## Screening crystals that contain strontium by formation energy

Question: which of 14 crystals that contain strontium has a formation energy of -3.293 eV/atom, within 0.080 eV/atom? We calculate the formation energy with r2SCAN+rVV10 in the unnamed plane-wave code, one candidate at a time. The table lists the known mean atomic mass of each candidate.

| candidate | mean atomic mass (u) |
|---|---|
| Sr2MgNb2PbO9 (P-3m1) | 49.10 |
| SrTiO3 (cubic perovskite) | 36.70 |
| Sr3Ta2NbO9 (P-3m1) | 57.44 |
| SrBi2O6 (P-31m) | 66.84 |
| Sr2Ti2Sb2OF2 (I4/mmm) | 63.17 |
| Sr5Br8Cl2 (P4/n) | 76.55 |
| BaSrNi2S6 (P-6m2) | 53.47 |
| Sr2HfPbO6 (Fm-3m) | 65.69 |
| Sr3MgNb2O9 (P-3m1) | 41.13 |
| SrCu2O2 (I4_1/amd) | 49.34 |
| SrCaZrSnO6 (F-43m) | 43.36 |
| SrO (rock salt) | 51.81 |
| SrTiO3 (P4mm) | 36.70 |
| Sr2ZrTiO6 (Fm-3m) | 41.03 |

Among crystals that contain strontium, a higher mean atomic mass has mostly gone with a higher formation energy in earlier results, so the search uses that.

1. First candidate: Sr2HfPbO6. Its formation energy comes out at -2.785 eV/atom.
2. Too high, so we go to a lower mean atomic mass: Sr3Ta2NbO9 (57.44 u), which gives -3.183 eV/atom.
3. Linear estimate from the last two results: a mean atomic mass of about 55.16 u. The closest remaining candidate is BaSrNi2S6 (53.47 u). Result: -1.156 eV/atom.
4. BaSrNi2S6 moves us away from the target instead of toward it. The mean atomic mass alone does not settle it. We go on searching. Since that is too high, we pick a crystal with a lower mean atomic mass, namely SrTiO3 (cubic perovskite) at 36.70 u. It gives -3.532 eV/atom.
5. Too low, so we go to a higher mean atomic mass: Sr3MgNb2O9 (41.13 u), which gives -3.271 eV/atom.

This crystal meets the condition, and the search ends here.